Search over 14 crystals of space group I-4 for a band gap of 1.64 eV, within 0.20 eV. One r2SCAN calculation per candidate, run in VASP 6.6.1. All geometries come from a prior relaxation with PBE.

Each candidate's mean atomic mass is known in advance, as follows:

| candidate | mean atomic mass (u) |
|---|---|
| SiO2 | 20 |
| InAgW2O8 | 60 |
| Zr5SiN8 | 43 |
| VAlSn2O8 | 37 |
| AgGe2BiP4 | 73 |
| LiZrHfBiO6 | 58 |
| Zr2SiGeO8 | 34 |
| Ag2SnPbSe4 | 107 |
| BAsO4 | 25 |
| ZrHfGe2O8 | 45 |
| SiSnS4 | 46 |
| Al5Sb4As | 70 |
| SrCaWMoO8 | 45 |
| Al5AsP4 | 33 |

Among crystals of space group I-4, a higher mean atomic mass has mostly gone with a smaller band gap in earlier results. The search uses this to pick candidates.

1. SiSnS4 is calculated first and gives 2.64 eV.
2. To bring the value down, LiZrHfBiO6 is chosen for its higher mean atomic mass (58 u). Result: 2.62 eV.
3. The result is too high. Moving to a higher mean atomic mass, Al5Sb4As at 70 u gives 1.57 eV.

This crystal is the one that was looked for, and the search ends.